### Setting the minimum direct gap of Si3N4 (P31c) through the biaxial strain in the (10-10) plane

At what biaxial strain in the (10-10) plane does the minimum direct gap of Si3N4 (P31c) reach 4.362 eV, to within 0.010 eV? This is answered with a series of PBE+D3(BJ) calculations in SIESTA 5.4.2. These calculations start from structures that had already been relaxed with PBE. The workflow supports runs at the following settings only: -2.4, -1.6, -0.8 and 0 %.

A first calculation at 0 % returns 4.647 eV. The first run used a setting at the end of the available range, and its result was too high. Only settings on one side therefore remain, and the next to try is -0.8 %, which gives 4.563 eV. The last two runs, joined by a straight line, point to about -2.71 %. Running at the nearest available setting, -2.4 %, gives 4.362 eV. That is within the tolerance of the target value, and no further runs are needed.